## A search for elastic constant C12 among crystals that contain thallium

Target: an elastic constant C12 of 27.44 GPa, within 1.00 GPa. Candidates: 10 crystals that contain thallium. Method: SevenNet-l3i5 in SevenNet, one calculation per candidate.

The table below shows each candidate's formation energy, as found in earlier calculations.

\begin{tabular}{lrr}
\hline
candidate & structure & formation energy (eV/atom) \\
\hline
KTlBr2 & P-3m1 & -1.396 \\
AlTlSb2 & P-4m2 & -0.033 \\
KTlI2 & P-3m1 & -1.182 \\
GaTlCu2S4 & I-4 & -0.405 \\
LaTa2TlO7 & P4/mmm & -2.761 \\
InTlP2 & R3m & -0.004 \\
InTlSeS & R3m & -0.521 \\
Ca6MgTl & R-3m & -0.086 \\
LiTlAg2 & I4/mmm & -0.119 \\
Tl3As5O9 & P31m & -1.109 \\
\hline
\end{tabular}

In earlier results for crystals that contain thallium, a higher elastic constant C12 mostly came with a higher formation energy, so the formation energy serves as a guide.

The first candidate is Tl3As5O9, with an elastic constant C12 of 0.62 GPa.

Below target. Next is InTlP2, chosen for its higher formation energy (−0.004 eV/atom), and it gives 26.87 GPa.

That is a match, which ends the search after two runs.